Screening crystals that contain vanadium by maximum lasting d-shell moment

The question is which of 9 crystals that contain vanadium reaches a maximum lasting d-shell moment of 2.7 μB, within 0.1 μB. I compute the candidates one by one with PBEsol+DMFT in w2dynamics. The geometries used here had been relaxed with r2SCAN in advance. DMFT describes the paramagnet at 600 K.

The maximum instantaneous d-shell moment of each candidate is known from earlier calculations and is listed below.

```
candidate         max. instantaneous moment of a d shell (μB)
Ta2V2CN (P3m1)                                          1.854
VAu (P4/nmm)                                            2.069
ZrHf2VN4 (P3m1)                                         1.804
Ta2NbVN4 (Pmm2)                                         1.681
V2Zn5Al (C222)                                          3.169
Zr2V2SeS7 (Cm)                                          1.930
VRh12Sb3 (Im-3m)                                        1.822
Ta2VN3 (Amm2)                                           1.672
VRh6Sb (P4/mmm)                                         1.843
```

In earlier results for crystals that contain vanadium, the maximum lasting d-shell moment mostly rises with the maximum instantaneous d-shell moment, so a larger maximum instantaneous d-shell moment points to a larger maximum lasting d-shell moment. I picked candidates on that basis.

1. The first candidate is ZrHf2VN4, with a maximum lasting d-shell moment of 0.6 μB.
2. To bring the value up, I pick V2Zn5Al, with a larger maximum instantaneous d-shell moment (3.169 μB), and get 2.7 μB.

V2Zn5Al gives 2.7 μB and so meets the target of 2.7 μB, after two runs in all.